Task: find the biaxial strain in the (0001) plane that gives GeSn8C7 (P3m1) a volume per atom of 17.79 Å³, within 0.03 Å³. The answer comes from rev-vdW-DF2 calculations done in VASP 6.6.1. Only -0.8, 0, +0.8 and +1.6 % are possible as settings for the runs.

The search starts at 0 %. The result is 17.56 Å³. The current result is too low, and stretching a crystal usually gives it more volume. The search therefore continues with +1.6 %, which gives 17.96 Å³. By a linear estimate from the last two runs, the target lies at about +0.92 %. The next run uses the nearest setting, +0.8 %, and gives 17.78 Å³. This is within the tolerance. The search is complete.